Calculations with HSE06@PBE in GPAW 26.7.0 were used to determine the thickness of a film with (110) faces at which GaAs (zinc blende) attains a minimum direct gap of 2.386 eV, within 0.040 eV. The crystal structures used here had previously been relaxed with PBEsol. Within this study, runs can be made at 4, 8, 12.1 and 16.1 Å and at no other setting.

Starting from 16.1 Å, we obtain 1.507 eV.

8 Å was tried next, because the first run, made at the end of the range of settings, gave a value that was too low and left candidates on one side only. It gave 1.875 eV.

Moving further in the same direction, to 4 Å, yields 2.402 eV.

No further settings were tried, as this value falls within the tolerance. The search thus required three runs.